At which pressure does the density of ScBiO3 (P4mm) come to 8.3 g/cm³, within 0.1 g/cm³? This question is addressed by LDA calculations performed with CP2K 2026.2. The search is restricted to the discrete settings 0, 4, 8, 12 and 16 GPa.

At 0 GPa, the first run returns 7.2 g/cm³.
The result to date is too low. It is established that pressure raises the density, so the search continues with 8 GPa, for which a value of 7.9 g/cm³ is obtained.
The last two runs, joined by a straight line, indicate a setting of about 12.6 GPa. The nearest available choice is 12 GPa, returning 8.1 g/cm³.
From a linear estimate through the last two points, the target should lie at roughly 16.0 GPa. At 16 GPa, the closest available setting, we obtain 8.3 g/cm³.
This value meets the target within the tolerance, and no further calculations are required.